Searching crystals of four elements for a target Debye temperature

Among 11 crystals of four elements, we look for a crystal whose Debye temperature equals 206.4 K within 10.0 K. Each candidate is calculated in turn with MACE-MPA-0 in MACE.

The table below lists the mean nearest-neighbour distance of each candidate from earlier calculations.

\begin{tabular}{lrr}
\hline
candidate & structure & mean nearest-neighbour distance (Å) \\
\hline
NiPd2PtGe2 & P-4m2 & 2.46 \\
Ta2Nb3C2N3 & Amm2 & 2.24 \\
Zr3HfSi3Ge & Pm & 2.61 \\
Sr2SnPbO6 & Fm-3m & 2.25 \\
HfSiSn2O8 & C2/m & 1.92 \\
HfTi3Ni4Si4 & P-43m & 2.41 \\
HfSi2GeO8 & Immm & 1.84 \\
LuScGe2O7 & C2 & 1.84 \\
ZrTa3Nb2N3 & Cm & 2.17 \\
ZnIn4CdS8 & F-43m & 2.52 \\
MgZnAl4Te8 & F-43m & 2.76 \\
\hline
\end{tabular}

Earlier results for crystals of four elements show that those with a larger mean nearest-neighbour distance mostly have a lower Debye temperature, and this trend guides the choice among the candidates. For Zr3HfSi3Ge, the first candidate, we obtain a Debye temperature of 468.3 K. Being above the target, this points to a crystal with a larger mean nearest-neighbour distance, and MgZnAl4Te8, at 2.76 Å, yields 202.7 K. The result identifies this crystal as the one sought.